Tuning the band gap of Li3SbS3 (R-3) through the share of S replaced by Se

To find the share of S replaced by Se at which Li3SbS3 (R-3) attains a band gap of 1.82 eV, within 0.02 eV, we performed a series of PBEsol calculations with GPAW. Since runs are possible only at 0, 16.7, 50, 83.3 and 100 %, the answer is restricted to these values.

An initial calculation at 83.3 % yields 1.70 eV. The result lies below the target. Because one run alone does not indicate the direction of change, we carried out a second calculation at 50 %, which yields 1.82 eV. This value lies within the tolerance, so the search was complete after two runs.